We want the biaxial strain in the (0001) plane at which Mg2Cd2TeSe3 (P3m1) has a volume per atom of 30.90 Å³, to within 0.06 Å³. To find it we run PBE in VASP at several settings. Calculations can be done at 0, +1.2, +2.4 and +3.6 %, and at no other setting.

At 0 % the result is 30.08 Å³. The current result is too low. It helps to recall that stretching a crystal usually gives it more volume. Following that, we moved to +1.2 %, with a result of 30.50 Å³.

The linear estimate from the two latest results is about +2.3 %. At +2.4 %, the nearest available setting, the result is 30.91 Å³. That is within the tolerance, so the search ends here.